Here we search for the biaxial strain in the (100) plane that gives YTaO4 (P2/c) a strain normal to the plane of 0.71 %, within 0.07 %, using PBEsol in VASP. Keep in mind that runs can be done at -1, -0.5, +0.5 and +1 % and nowhere in between.

We start at -0.5 % and get 0.34 %. The value is too low. Since a crystal that is stretched in a plane usually gets thinner across it, the next setting to try is -1 %, which gives 0.68 %. This meets the target within the tolerance, and the search ends.